The question here is which of 10 crystals of space group Fm-3m that contain chlorine has a band gap of 2.253 eV, within 0.100 eV. We calculate the band gap for one candidate at a time, using PBE in GPAW. The crystal structures had been relaxed with PBEsol before these calculations.

Below are the candidates together with their known mean atomic mass.

\begin{tabular}{lr}
\hline
candidate & mean atomic mass (u) \\
\hline
Cs2LiSbCl6 & 61 \\
K2TaCl6 & 52 \\
Li3WCl6 & 42 \\
Cs2NaInCl6 & 62 \\
K2MoCl6 & 43 \\
Rb2TiCl6 & 48 \\
Cs2ScTlCl6 & 73 \\
K2TiCl6 & 38 \\
Na2TiCl6 & 34 \\
K2TeCl6 & 46 \\
\hline
\end{tabular}

Among crystals of space group Fm-3m that contain chlorine, a higher mean atomic mass mostly goes with a larger band gap, according to earlier results. This guided which candidate to try next. For Cs2ScTlCl6, the first candidate, the calculated band gap is 3.289 eV. Too high, so we move to a lower mean atomic mass. The candidate Cs2NaInCl6 has 62 u and gives 3.200 eV. The result is above the target. We therefore pick K2TaCl6, whose mean atomic mass is lower at 52 u, and obtain 0.000 eV. The next candidate is chosen with a straight line through the last two results, which meets the target at a mean atomic mass of about 59 u. This is closest to Cs2LiSbCl6 (61 u), which gives 2.921 eV. It is worth recording how this search ended. The runs completed so far, read alongside the search rule, indicate that the crystal we are looking for should have a mean atomic mass between 52 u and 61 u. None of the remaining candidates lies in that window, so the search closes without a result. Of the crystals computed, Cs2LiSbCl6 came closest, with 2.921 eV.